Among 11 crystals of space group P-31m, one with a volume per atom of 11.27 Å³, within 0.80 Å³, is sought. Candidates are calculated one at a time with MACE-MPA-0+D3(BJ) in MACE 0.3.16. Already available for each candidate is its mean atomic mass, as follows.

| candidate | mean atomic mass (u) |
|---|---|
| GeBiTe3 | 132.88 |
| SiBiTe3 | 123.97 |
| GeSn2Se6 | 87.10 |
| YSiTe3 | 99.96 |
| CaAs2O6 | 31.77 |
| GaSiO3 | 29.16 |
| ZrHf2Se6 | 102.45 |
| BaCaSb4O12 | 47.58 |
| BiBr3 | 112.17 |
| SrBi2O6 | 66.84 |
| CaSb2O6 | 42.18 |

Within crystals of space group P-31m, mean atomic mass and volume per atom mostly rise together in earlier results, with a higher mean atomic mass giving a larger volume per atom. This guides which candidate comes next. Calculated first, GeBiTe3 gives a volume per atom of 32.37 Å³. Too high, so the search moves to a lower mean atomic mass. BaCaSb4O12, at 47.58 u, gives 14.75 Å³. The last two results, joined by a straight line, suggest a mean atomic mass of about 30.73 u. Among the remaining crystals, CaAs2O6 at 31.77 u is closest. It gives 11.70 Å³. Its result matches the target of 11.27 Å³ within the tolerance, and the search stops after three runs.